I looked for a volume per atom of 20.7 Å³, within 0.6 Å³, among 9 crystals with the rutile structure. Each candidate was calculated in turn, using PBEsol in VASP.

For guidance I used the mean atomic mass, which is known for all of them:

```
candidate  mean atomic mass (u)
ZnSe2                        74
CaCl2                        37
BiS2                         91
PtS2                         86
PbSe2                       122
SnH2                         40
Pt2Rh                       164
ZnF2                         34
TiO2                         27
```

The choice follows a trend seen for crystals with the rutile structure: where the mean atomic mass is higher, the volume per atom is mostly larger too.

TiO2 came first, with a result of 10.3 Å³. That falls short. A crystal with a higher mean atomic mass should help, so I ran PtS2, whose mean atomic mass is 86 u. It gave 18.2 Å³. A straight line through the last two results puts the target at a mean atomic mass of about 105 u. Of those left, BiS2 comes nearest, at 91 u. It gave 26.9 Å³. I stopped the search after three runs. We were aiming at 20.7 Å³, and the crystal did not turn up. From the results and the search rule, its mean atomic mass should be between 86 u and 91 u. There is no untried candidate in that range. The nearest result was for PtS2, at 18.2 Å³.